Finding the strain along [1-100] under uniaxial stress that gives P (R-3m) the wanted volume per atom

The question is at which strain along [1-100] under uniaxial stress the volume per atom of P (R-3m) reaches 16.167 Å³, within 0.005 Å³. I answered it with rev-vdW-DF2 calculations in VASP. Runs are limited to -1, -0.5, 0, +0.5 and +1 %, and no other settings are available.

Starting at -1 %, the result is 16.089 Å³.

As the value is too low and stretching a crystal usually gives it more volume, the search shifts to 0 %. That run gave 16.136 Å³.

A straight line through the last two runs hits the target at about +0.66 %. The nearest setting available is +0.5 %, which gives 16.164 Å³.

That's within the tolerance, so the search is done.